For HgSe (zinc blende), the question is which share of Hg replaced by Cd yields a density of 8.32 g/cm³ within 0.10 g/cm³. Calculations with Stillinger-Weber, carried out in LAMMPS 22 Jul 2025, provide the answer. It should be kept in mind that the calculations were restricted to 0, 25, 50, 75 and 100 %.

We begin at 25 %, where the calculation yields 7.63 g/cm³.

The value lies below the target. Since one run alone cannot show the direction, we try 50 % next and obtain 7.00 g/cm³.

The last step went the wrong way, so the next run is on the other side, at 0 %. It gives 8.25 g/cm³.

This meets the target of 8.32 g/cm³ within the tolerance, which concludes the search after three runs.